Calculations with RPBE in GPAW 26.7.0 are used to identify, among 12 crystals that contain oxygen, a crystal with a band gap of 2.1 eV, within 0.1 eV. Candidates are taken one at a time. The structures used here had been relaxed previously with a separate method, rev-vdW-DF2.

The table below lists each candidate together with its mean atomic mass, which is already known.

| candidate | structure | mean atomic mass (u) |
|---|---|---|
| MoO3 | Pnma | 36.0 |
| MoSiAs2O8 | Pm | 33.5 |
| MgGeO2 | C2/m | 32.2 |
| SiGeO4 | P-4m2 | 27.5 |
| WSi2GeO8 | I-42m | 36.7 |
| NiO | I4/mmm | 37.3 |
| PbO | P4/nmm | 111.6 |
| WSiAs2O8 | Pm | 40.8 |
| MgSnO2 | P4/nmm | 43.8 |
| SiAs2TeO8 | Pm | 36.1 |
| HfPbCO | P3m1 | 103.4 |
| GeSnO2 | Cm | 55.8 |

For crystals that contain oxygen, a higher mean atomic mass has in earlier results usually been accompanied by a smaller band gap. The next candidate was selected accordingly.

The search begins with PbO, which gives 1.3 eV. To raise the result, a candidate with a lower mean atomic mass is selected: HfPbCO (103.4 u), giving 0.0 eV. Contrary to the rule of thumb, HfPbCO gives a value further from the target. The mean atomic mass is therefore not the sole factor, and the search goes on. To raise the result, a candidate with a lower mean atomic mass is selected: MgGeO2 (32.2 u), giving 2.2 eV. Its value lies within the tolerance, and it is thus the crystal sought.